# The strain along [0001] under uniaxial stress that gives Al4C3 (R-3m) a chosen mean nearest-neighbour distance

Task: find the strain along [0001] under uniaxial stress at which the mean nearest-neighbour distance of Al4C3 (R-3m) reaches 1.9716 Å, within 0.0009 Å. Calculations with PBEsol in VASP 6.6.1 answer this. At 0, +0.8, +1.6 and +2.4 % a run is possible, and at no other setting.

A first calculation at 0 % returns 1.9659 Å. So far the result is too low, and stretching a crystal usually moves its atoms apart. That points to +1.6 %, which gives 1.9783 Å.

From the last two runs, a linear estimate gives roughly +0.74 %. +0.8 % is the nearest setting on offer, and it yields 1.9721 Å. Here the search ends, since the result is within the tolerance.